For Ga (bcc), we want the volume per atom at which its pressure equals 1.8 GPa within 0.5 GPa. Runs with RPBE in VASP 6.6.1 settle this. Calculations were possible only at 17.526, 19.12, 19.916, 20.713 and 21.51 Å³.

At 17.526 Å³, the first calculation gives 7.6 GPa.

The value so far is too high. Since a smaller volume means a higher pressure, the next setting should lie on the side that corrects this, so we try 19.916 Å³, which gives 0.1 GPa.

A linear estimate from the last two runs puts the target near 19.37 Å³, so we run at 19.12 Å³, the closest setting available, and get 2.0 GPa.

The result is within the tolerance, so the search is complete after three runs in total.